# Pressure needed for a given volume per atom of ScGaO3 (R32)

The question is at which pressure the volume per atom of ScGaO3 (R32) reaches 10.804 Å³, within 0.040 Å³. Calculations with PBE in VASP 6.6.1 answer it. Runs are available only at 0, 4, 8 and 16 GPa.

At 0 GPa, the first run gives 11.061 Å³.

The last result was too high. The next setting was chosen on the side indicated by a known effect. That effect is that pressure lowers the volume per atom. With 4 GPa, the value is 10.830 Å³.

The target of 10.804 Å³ is reached within the tolerance. The search ends here after two runs.